This search runs through 13 films that contain hydrogen, one calculation at a time, until one has an ionisation energy of 5.42 eV, within 0.10 eV. All calculations use PBEsol in the unnamed plane-wave code.

For each of the candidates, the band gap is known from previous calculations:

```
candidate	crystal structure	film	band gap (eV)
LaH3(110)	Fm-3m	7.8 Å	0.90
MgH2(001)	rutile	9.0 Å	3.25
Cd2H2BrClO2(11-20)	P3m1	7.4 Å	2.81
Li4HN(110)	I4_1/a	6.8 Å	1.82
Li2HIO(001)	Pnma	13.0 Å	3.85
CaPbH4(100)	Pmn2_1	7.2 Å	0.97
Si3SnH(100)	–	13 Å, H-capped, H at the surface	0.79
CdHClO(11-20)	P6_3mc	7.3 Å	3.01
HC2N3(110)	Cmc2_1	11.6 Å	3.00
SrCdSnH2(11-20)	P3m1	7.1 Å	0.67
Cs2PtH2Br4(110)	–	8 Å, H at the surface	2.57
Cs2PtH3F3(110)	Fmm2	12.4 Å	2.49
ScZn2Te3H(11-20)	P-6m2	9.7 Å	0.50
```

In earlier results for films that contain hydrogen, the band gap and the ionisation energy have mostly risen together, so that a larger band gap meant a higher ionisation energy. The search follows this trend. For HC2N3(110), tried first, the ionisation energy is 6.60 eV. The result is above the target. Turning to a crystal with a smaller band gap, we pick Li4HN(110) (1.82 eV) and get 3.40 eV. Joining the last two results with a straight line points to a band gap near 2.56 eV. The closest remaining candidate is Cs2PtH2Br4(110), at 2.57 eV, which yields 5.55 eV. Following a straight line through the latest pair of results gives a band gap of about 2.52 eV. At 2.49 eV, Cs2PtH3F3(110) is the closest candidate left, and it gives 5.49 eV. The target of 5.42 eV has now been reached closely enough, and this crystal ends the search after four runs.